At what biaxial strain in the (001) plane does KNiF3 (cubic perovskite) have a density of 3.840 g/cm³, within 0.006 g/cm³? SevenNet-l3i5 runs in SevenNet 0.13.0 are used to find out. Runs are possible only at -0.75, 0, +0.75 and +1.5 %.

Starting at 0 % yields 3.800 g/cm³.

Current value: too low. It is known that stretching a crystal usually lowers its density. Accordingly, −0.75 % comes next and gives 3.837 g/cm³. Close enough to 3.840 g/cm³. The search stops after two runs.